**Share of O replaced by S as a means of setting the mean nearest-neighbour distance of MgO (rock salt)**

We determine the share of O replaced by S at which the mean nearest-neighbour distance of MgO (rock salt) reaches 2.400 Å to within 0.020 Å, using PET-OMat-S calculations in UPET 0.3.1. No settings other than 0, 25, 50 and 100 % were included in the calculations.

The first calculation, at 0 %, gives 2.128 Å. The starting setting lay at the end of the available range and produced a value that was too low. Only settings on one side are thus admissible, and 50 %, tested next, gives 2.391 Å. With 2.391 Å at 50 %, the target is met after two runs.